Using r2SCAN+rVV10 in the unnamed plane-wave code, the density was calculated for one candidate at a time, to find which of 10 crystals of space group I4/mmm reaches 7.4 g/cm³, within 0.2 g/cm³.

The mean atomic mass of every candidate is already known and is listed below.

```
candidate   mean atomic mass (u)
Ba2HfO4                       74
TiAl3                         32
K2NiF4                        30
Be2TeSe4                      66
Cs2AgAuCl6                    78
MoSi2                         51
Cu                            64
WSi2                          80
BeCu2O2                       34
PdSb2N4                       58
```

Among crystals of space group I4/mmm, a higher mean atomic mass has mostly gone with a higher density in earlier results, and the search uses this. A first calculation for PdSb2N4 yields a density of 6.2 g/cm³. Too low, so we looked for a higher mean atomic mass. The choice is Be2TeSe4, whose mean atomic mass is 66 u, and the result is 4.7 g/cm³. The result for Be2TeSe4 moved away from the target, against the rule of thumb, so the mean atomic mass is not all that matters. The search continues. Since the value is too low, the next candidate should have a higher mean atomic mass. That is WSi2, at 80 u, and it yields 10.0 g/cm³. The last two results, joined by a straight line, suggest a mean atomic mass of about 73 u. The nearest candidate still available is Ba2HfO4 at 74 u. It gives 7.4 g/cm³. This crystal meets the target of 7.4 g/cm³ and is the one we wanted. The search took four runs.